The task is to find the thickness of a film with (11-20) faces that gives InAlSb2 (R3m) an ionisation energy of 4.79 eV, to within 0.01 eV. The ionisation energy is calculated with PBEsol in VASP 6.6.1. Calculations can be run only at the settings 4.5, 6.7, 9 and 11.2 Å.

The search starts at 9 Å, where the value is 4.77 eV.

This is too low. One run does not show which way to go, so a second run follows at 6.7 Å. It gives 4.79 eV. At 6.7 Å, the value of 4.79 eV lies within the tolerance. The search ends after two runs.